**Determination of the biaxial strain in the (010) plane at which MgWO4 (P2/c) reaches a specified mean nearest-neighbour distance**

The following runs, performed with MACE-MPA-0+D3(BJ) in MACE, seek the biaxial strain in the (010) plane that brings the mean nearest-neighbour distance of MgWO4 (P2/c) to 1.9015 Å, with a tolerance of 0.0010 Å. Calculations are available only at the following settings: -3, -2, -1 and 0 %.

The first run, at 0 %, gives 1.9128 Å.

So far the result is too high. It is known that stretching a crystal usually moves its atoms apart. The search therefore moves to −2 %, which yields 1.8980 Å.

With the target enclosed by the runs at −2 % and 0 %, the following calculation is made at the intermediate setting −1 %, giving 1.9053 Å.

Although the target of 1.9015 Å lies between the results for −2 % and −1 %, two adjacent settings, neither result is within the tolerance, and no further setting remains. Of the two, −2 % is closer, with 1.8980 Å. A linear estimate places the target at about −1.5 %.